Which of the crystals that contain nitrogen has the wanted shear modulus

Among 12 crystals that contain nitrogen, we look for one with a shear modulus of 132 GPa, within 5 GPa. Each candidate is calculated in turn with PET-MAD-S 1.6 in UPET.

Previous calculations supply the following values of volume per atom:

```
candidate           volume per atom (Å³)
Zr3Hf2TiN6 (Cm)                     11.6
TiNbCN (C2/m)                       10.5
LaCuNCl (R3m)                       22.9
Ga2In2N3F3 (R3)                     13.6
Al2Ga3Sb3N2 (Imm2)                  20.3
Si3Ge3N8 (R3)                       10.4
HfNb2N3 (C2/m)                      11.1
Ga3BiN4 (Pm)                        13.3
Ti4VN5 (Immm)                        9.4
YAl3Ga2N6 (Cm)                      11.9
TiAl3N4 (P-43m)                     10.9
Zr4Al2CN (P-3m1)                    16.9
```

The choice of candidate follows a pattern seen earlier for crystals that contain nitrogen. Where the volume per atom is larger, the shear modulus is mostly lower.

1. Starting with LaCuNCl, we obtain a shear modulus of 11 GPa.
2. This is too low, so a crystal with a smaller volume per atom is next: YAl3Ga2N6, with 11.9 Å³. It gives 84 GPa.
3. The last value is too low. A smaller volume per atom points to Ti4VN5, at 9.4 Å³, which gives 146 GPa.
4. The last two results, joined by a straight line, reach the target at a volume per atom of about 10.0 Å³. Next comes Si3Ge3N8, the closest left at 10.4 Å³, which gives 133 GPa.

The search stops here, since this crystal meets the requirement. It took four runs.